Which of the crystals of space group P4mm has the target formation energy?

Among 14 crystals of space group P4mm, we want one whose formation energy comes to -0.75 eV/atom, within 0.10 eV/atom. Calculations run one candidate at a time with r2SCAN+rVV10 in the unnamed plane-wave code. Below is the mean atomic mass for all candidates, known before the search starts.

| candidate | mean atomic mass (u) |
|---|---|
| BaSnO2 | 72.0 |
| Ca2GeSnF8 | 35.3 |
| MgZnSn2O4 | 48.9 |
| GePbSe2 | 109.4 |
| LaYCu2Sb4 | 105.2 |
| ZnPbO2 | 76.1 |
| ZnGeO2 | 42.5 |
| CaSnO2 | 47.7 |
| ZnSnO2 | 54.0 |
| GeSnPb2F8 | 63.1 |
| ZnCuO2 | 40.2 |
| LuCuCl2F2 | 57.9 |
| Mn2Fe2Ni5Pt | 71.0 |
| SrTiO3 | 36.7 |

Past results for crystals of space group P4mm point the way: a higher mean atomic mass has mostly come with a higher formation energy, and the choice follows from that.

1. To start, we calculate GeSnPb2F8 and get -2.47 eV/atom.
2. That is too low, so a crystal with a higher mean atomic mass is next: LaYCu2Sb4, whose mean atomic mass is 105.2 u. It gives -0.78 eV/atom.

So this is the one, and no further candidates need checking.